Screening crystals that contain silver by effective electron mass

Among 12 crystals that contain silver, which one reaches an effective electron mass of 0.12 mₑ, within 0.03 mₑ? We calculate the effective electron mass with PBEsol in GPAW, candidate by candidate. For each candidate, earlier calculations provide the band gap. These values are collected below.

\begin{tabular}{lr}
\hline
candidate & band gap (eV) \\
\hline
Rb2InAgCl6 (Fm-3m) & 0.8 \\
RbAgO (I4/mmm) & 1.5 \\
AlAgSe2 (I-42d) & 1.1 \\
CuAgB2H8 (P3m1) & 2.5 \\
Ag2SnBr6 (Fm-3m) & 0.4 \\
MgCuAgSiS4 (I-4) & 1.4 \\
K2AgBr3 (P-3m1) & 2.4 \\
BaAg2O2 (I4\_1/amd) & 1.8 \\
SrAgTeF (P4/nmm) & 1.3 \\
BaAgTeF (P4/nmm) & 1.5 \\
CdAg2SiSe2S2 (C2) & 0.6 \\
Y2CuAgO4 (P-6m2) & 2.3 \\
\hline
\end{tabular}

We know something from earlier results. In crystals that contain silver, the effective electron mass is mostly larger when the band gap is larger. The search uses this.

Starting with SrAgTeF, we obtain 0.21 mₑ. The result is too high. AlAgSe2 has a smaller band gap, namely 1.1 eV. It comes out at 0.12 mₑ. This is the crystal we were looking for. Its result matches the target, 0.12 mₑ.